To find which of 10 crystals that contain selenium has a band gap of 4.2 eV within 0.1 eV, candidates are calculated one at a time with r2SCAN0 in VASP 6.6.1. Structural relaxation was done beforehand with HSE06+D3, a different method from that of the calculations themselves.

Below, each candidate is listed with its mean atomic mass, which is known beforehand.

```
candidate	structure	mean atomic mass (u)
GaSe	R-3m	74.3
BiSbTe2Se	P2/m	133.0
Bi3SbTe4Se2	Pm	141.7
AlIn3Se4	P1	85.9
Se2C	rutile	56.7
BiSb3Te4Se2	Pm	124.3
Sb2Te2Se	R-3m	115.5
AlIn3Se4	Cm	85.9
Se2C	P4_2/mnm	56.7
Bi2Te2Se	R-3m	150.4
```

The choice is guided by a trend seen in earlier results for crystals that contain selenium: those with a higher mean atomic mass mostly show a smaller band gap.

The first candidate is Bi2Te2Se, with a band gap of 1.4 eV. To bring the value up, a crystal with a lower mean atomic mass is chosen: GaSe, at 74.3 u. It gives 2.6 eV. Since the value is too low, the search turns to a lower mean atomic mass, choosing Se2C (rutile) (56.7 u). It gives 4.2 eV. With this result the target is met, and the search among the crystals is complete.